A search among crystals of space group I222 for a target density

Among 8 crystals of space group I222, one with a density of 5.8 g/cm³ within 0.1 g/cm³ is sought. Candidates are calculated one after the other with SevenNet-l3i5 using SevenNet 0.13.0. Each candidate is listed below together with its mean atomic mass, which is already known.

| candidate | mean atomic mass (u) |
|---|---|
| ZrHf4SnO12 | 62 |
| Zr6HfMoO16 | 45 |
| BaAg2SnS4 | 75 |
| HfTa4NbSi12 | 74 |
| RbNaO6 | 26 |
| GaInSe2 | 86 |
| GaInTe2 | 110 |
| GaInS2 | 62 |

In selecting candidates, use is made of the observation, based on earlier results for crystals of space group I222, that a higher mean atomic mass is mostly associated with a higher density.

Starting with Zr6HfMoO16, the calculated density is 5.1 g/cm³. The result is below the target, which points to a crystal with a higher mean atomic mass. For ZrHf4SnO12, with a mean atomic mass of 62 u, the value obtained is 4.1 g/cm³. Against the expected tendency, ZrHf4SnO12 takes the value further from the target. Evidently, the mean atomic mass does not determine the outcome on its own. Since the result falls short of the target, the next candidate is chosen with a higher mean atomic mass. This is GaInSe2, with a mean atomic mass of 86 u, and its calculation yields 5.3 g/cm³. To raise the result, a candidate with a higher mean atomic mass is selected, namely GaInTe2 (110 u). It yields 5.8 g/cm³. The result matches the target of 5.8 g/cm³ within the tolerance, so this crystal is identified as the one sought.